We now ask which of 12 crystals that contain iron has a density of states near the Fermi level of 0.884 states/eV per atom, within 0.020 states/eV per atom, calculating the density of states near the Fermi level for one candidate at a time with MS2 in GPAW 26.7.0. The starting point for these calculations was a set of structures already relaxed with PBE. For each candidate the mean atomic mass is already known, as the following table shows.

| candidate | structure | mean atomic mass (u) |
|---|---|---|
| GaFe3 | Fm-3m | 59.31 |
| FeTe | NiAs type | 91.72 |
| AlFe2B2 | Cmmm | 32.06 |
| ScFeGe | P-62m | 57.81 |
| FeSe | NiAs type | 67.41 |
| FePd | CsCl type | 81.13 |
| FeS | NiAs type | 43.95 |
| FeCo | CsCl type | 57.39 |
| AlFe3 | Fm-3m | 48.63 |
| MnFe | CsCl type | 55.39 |
| Fe3Si | Fm-3m | 48.91 |
| FeRh | CsCl type | 79.38 |

Since earlier results for crystals that contain iron mostly pair a higher mean atomic mass with a higher density of states near the Fermi level, we can use the mean atomic mass to steer the search among these candidates. For the first candidate, Fe3Si, the density of states near the Fermi level comes to 0.793 states/eV per atom. To raise the result, a candidate with a higher mean atomic mass is selected: MnFe (55.39 u), giving 0.857 states/eV per atom. A linear estimate from the last two results places the target near a mean atomic mass of 58.12 u. Among those left, ScFeGe comes closest with 57.81 u, and the calculation gives 0.642 states/eV per atom. Against the rule of thumb, the result for ScFeGe moved away from the target, so the mean atomic mass alone does not settle the matter. We proceed with the next step. As the last result is too low, we pick FeRh, whose mean atomic mass of 79.38 u is higher, and find 0.888 states/eV per atom. With this result inside the tolerance, we have found the crystal we were looking for.